Which of the 11 crystals that contain selenium has a Fermi velocity of 6.7 ×10⁵ m/s? A result within 0.2 ×10⁵ m/s is accepted, and the Fermi velocity is obtained for each candidate separately from PBE calculations in SIESTA. The mean nearest-neighbour distance of each candidate is known from earlier calculations and is listed in the table below.

```
candidate  structure  mean nearest-neighbour distance (Å)
Ag2PSe          R-3m                                2.657
CrSe        wurtzite                                2.530
MoSeO2        P4/mmm                                2.060
LaSe       rock salt                                3.068
WSe3       ReO3 type                                2.487
CdNiSe2          R3m                                2.469
ZnCuSe2          R3m                                2.455
YSe        rock salt                                2.893
AlGeAsSe      P4/mmm                                2.733
Zn2TeSe         R-3m                                2.763
MgCuSeS         Pmm2                                2.388
```

Earlier results for crystals that contain selenium show a tendency for a larger mean nearest-neighbour distance to go with a higher Fermi velocity, and this tendency guides the search.

1. The search is begun with YSe, for which 8.3 ×10⁵ m/s is obtained.
2. A value above the target calls for a crystal with a smaller mean nearest-neighbour distance. The choice falls on AlGeAsSe (2.733 Å), which yields 9.7 ×10⁵ m/s.
3. The result for AlGeAsSe has moved away from the target, contrary to the rule of thumb, so the mean nearest-neighbour distance is evidently not all that matters. The search is nevertheless continued. As the result is too high, MgCuSeS is taken next, its mean nearest-neighbour distance of 2.388 Å being smaller. The calculation gives 2.7 ×10⁵ m/s.
4. A straight line through the last two results puts the target at a mean nearest-neighbour distance of about 2.585 Å. Of the remaining candidates, CrSe comes nearest (2.530 Å), and it gives 2.9 ×10⁵ m/s.
5. As the result is too low, Ag2PSe is taken next, its mean nearest-neighbour distance of 2.657 Å being larger. The calculation gives 6.6 ×10⁵ m/s.

This crystal is therefore the one sought, and the search is ended.